The problem is to find which of 9 crystals that contain germanium has a maximum zone-centre phonon frequency without LO shift of 967 cm⁻¹, within 20 cm⁻¹. The maximum zone-centre phonon frequency without LO shift is calculated with PET-MAD-S 1.6+D3(BJ) in UPET 0.3.1, for one candidate at a time. For each candidate, the mean nearest-neighbour distance has already been calculated. The table gives these values.

```
candidate   structure  mean nearest-neighbour distance (Å)
Ru4SiGe3           R3                                 2.41
Si2GeO6          C222                                 1.62
SiGeN2            R3m                                 1.81
BaScGeH         P-6m2                                 2.53
ZnGeN2            R3m                                 1.86
HfGeSeS3         P3m1                                 2.50
SrLi2HfGe2      P-62m                                 2.74
GeSn2Se4S2         Cm                                 2.57
Ru2SiGe          P2_1                                 2.40
```

Since earlier results for crystals that contain germanium show that a larger mean nearest-neighbour distance mostly accompanies a lower maximum zone-centre phonon frequency without LO shift, we let the mean nearest-neighbour distance guide the choice.

We begin with Ru2SiGe, for which the calculation gives 403 cm⁻¹.

The result falls short of the target. We therefore turn to Si2GeO6, whose mean nearest-neighbour distance is smaller at 1.62 Å, and obtain 1157 cm⁻¹.

From a linear estimate based on the last two results, the target should lie at a mean nearest-neighbour distance of about 1.82 Å. The nearest candidate left is SiGeN2 (1.81 Å), which gives 959 cm⁻¹.

This meets the requirement, and the search is complete after three runs.